Out of 12 crystals of space group R3m, we want one whose minimum direct gap comes to 1.426 eV, with a tolerance of 0.060 eV. The minimum direct gap is computed with LDA in GPAW 26.7.0, one candidate after another. The table below lists the mean nearest-neighbour distance of each candidate, taken from earlier calculations.

```json
[
  {"candidate": "WS2", "mean nearest-neighbour distance (Å)": 2.38},
  {"candidate": "AlBAs2", "mean nearest-neighbour distance (Å)": 2.16},
  {"candidate": "GaBP2", "mean nearest-neighbour distance (Å)": 2.06},
  {"candidate": "SrTiO3", "mean nearest-neighbour distance (Å)": 2.07},
  {"candidate": "WTeS", "mean nearest-neighbour distance (Å)": 2.50},
  {"candidate": "LuGaO3", "mean nearest-neighbour distance (Å)": 2.05},
  {"candidate": "TiSi4C5", "mean nearest-neighbour distance (Å)": 1.89},
  {"candidate": "InSbTeSe2", "mean nearest-neighbour distance (Å)": 2.79},
  {"candidate": "MgZnTe2", "mean nearest-neighbour distance (Å)": 2.63},
  {"candidate": "Al2AsP", "mean nearest-neighbour distance (Å)": 2.38},
  {"candidate": "HfSnO3", "mean nearest-neighbour distance (Å)": 2.04},
  {"candidate": "GaInSe2", "mean nearest-neighbour distance (Å)": 2.53}
]
```

We can use a trend from earlier results here. For crystals of space group R3m, those with a larger mean nearest-neighbour distance mostly have a smaller minimum direct gap.

The first candidate is GaInSe2, and its minimum direct gap comes out as 0.277 eV. Too low. We pick LuGaO3, whose mean nearest-neighbour distance is smaller at 2.05 Å, and obtain 1.515 eV. The last two results give a linear estimate of about 2.08 Å for the mean nearest-neighbour distance. Of the crystals still left, SrTiO3 is closest at 2.07 Å. Its result is 2.220 eV. The result for SrTiO3 breaks the rule of thumb, a reminder that the mean nearest-neighbour distance is not the only factor. The search continues. We are above the target. The next crystal, WS2, has a larger mean nearest-neighbour distance (2.38 Å) and gives 1.980 eV. To bring the result down, we choose WTeS, whose mean nearest-neighbour distance of 2.50 Å is larger. Its result is 1.435 eV. This is the one we were looking for, found after five runs.